The goal here is to find, among 11 crystals that contain tellurium, a crystal with a shear modulus of 28.54 GPa, within 0.70 GPa. Each candidate is calculated separately with Stillinger-Weber in LAMMPS 22 Jul 2025.

For each candidate we already have the volume per atom from previous calculations:

| candidate | volume per atom (Å³) |
|---|---|
| Zn2TeS (R3m) | 24.275 |
| Cd4TeSeS2 (I-4) | 27.646 |
| Zn3Hg2Te4Se (Imm2) | 29.249 |
| Cd3Hg3Te5Se (P3m1) | 32.763 |
| Cd5Te2S3 (I-4m2) | 28.213 |
| Zn3Cd3Te5S (Cm) | 29.387 |
| Zn2Cd3Te5 (R3m) | 31.573 |
| Zn7HgTe2S6 (P3m1) | 22.771 |
| ZnCd7Te4S4 (R3m) | 28.202 |
| Cd2HgTe2S (Imm2) | 30.691 |
| Cd4HgTe5 (I-4) | 33.924 |

We can narrow the search with a trend seen in earlier results for crystals that contain tellurium: those with a larger volume per atom mostly have a lower shear modulus.

A first calculation for Zn3Cd3Te5S gives 22.45 GPa.

Since the result is below the target, we look for a smaller volume per atom. Cd4TeSeS2, at 27.646 Å³, gives 31.74 GPa.

Drawing a straight line through the previous two points, the target should be near a volume per atom of 28.246 Å³. The nearest remaining candidate is Cd5Te2S3, at 28.213 Å³, which gives 28.06 GPa.

That is close enough to 28.54 GPa, and the search among the crystals is complete.